### Matching a set mean nearest-neighbour distance within a group of crystals that contain titanium

Task: find which of 11 crystals that contain titanium has a mean nearest-neighbour distance of 2.74 Å within 0.03 Å, calculating the mean nearest-neighbour distance with SevenNet-0 in SevenNet for one candidate at a time. Each candidate's mean atomic mass is known beforehand and given below.

\begin{tabular}{lr}
\hline
candidate & mean atomic mass (u) \\
\hline
TiTaC2 (R3m) & 63.2 \\
TiSiO4 (R3m) & 23.3 \\
TiCo3Cu4 (P3m1) & 59.9 \\
TiSi3O8 (P2/m) & 21.7 \\
Sc3Ti2N3O4 (I-4m2) & 28.1 \\
Ti2Nb2Co5Ni (P4/mmm) & 63.5 \\
TiMoSi2 (P2\_1/m) & 50.0 \\
BaTiTe2H2 (Pmm2) & 73.7 \\
ZrTiO4 (Pmma) & 33.8 \\
TiNbMo2 (Imm2) & 83.2 \\
Mg2TiSnO6 (R3) & 31.1 \\
\hline
\end{tabular}

Earlier results for crystals that contain titanium show that those with a higher mean atomic mass mostly have a larger mean nearest-neighbour distance. This guides the choice.

For Ti2Nb2Co5Ni, tried first, the mean nearest-neighbour distance comes out at 2.52 Å.

The result is too low. BaTiTe2H2, with the higher mean atomic mass of 73.7 u, follows and gives 2.29 Å.

BaTiTe2H2 moves away from the target, so mean atomic mass is not the only factor. Continuing. To raise the value, TiNbMo2 (mean atomic mass 83.2 u, so higher) is tried: 2.75 Å.

The result meets 2.74 Å within the tolerance, and this crystal is the one looked for.